Which of these 12 films that contain gallium has a work function of 4.069 eV, within 0.040 eV? To answer that, the candidates were calculated one at a time with PBEsol in GPAW 26.7.0. From earlier calculations, the mean nearest-neighbour distance of each candidate is already known:

```
candidate         crystal structure                    film  mean nearest-neighbour distance (Å)
Al6Ga(100)                     C2/m                   4.7 Å                                2.778
V2Ga4In(100)                      –  9 Å, In at the surface                                2.610
Al2Ga(001)                     C2/c                   9.2 Å                                2.837
BaSrAlGa3(11-20)               P3m1                   4.4 Å                                2.736
Ta2GaC(10-10)              P6_3/mmc                   5.4 Å                                2.268
Nb2GaRh(110)                   Pmmm                  11.6 Å                                2.683
GaBi(110)               zinc blende                  13.4 Å                                2.730
GaSn2Pb2(100)                  P2/c                  12.2 Å                                2.862
GaSnTe2(110)                 P4/mmm                   6.1 Å                                2.873
GaNi2As(100)                 Pmn2_1                   3.4 Å                                2.330
GaRu3(0001)                P6_3/mmc                   6.5 Å                                2.599
AlGa2Bi3(100)                 I-4m2                   6.7 Å                                2.739
```

A helpful pattern from earlier work on films that contain gallium is that those with a larger mean nearest-neighbour distance mostly have a smaller work function. We can use that to decide which candidate to try. I started with Nb2GaRh(110), which gives 4.743 eV. That is too high, so the next candidate should have a larger mean nearest-neighbour distance: GaSn2Pb2(100), with a mean nearest-neighbour distance of 2.862 Å. It gives 3.849 eV. A linear estimate from the last two runs gives a mean nearest-neighbour distance of roughly 2.818 Å. The nearest crystal still available is Al2Ga(001) (2.837 Å), with a result of 4.060 eV. This crystal is the answer, since its result is within the tolerance of the target.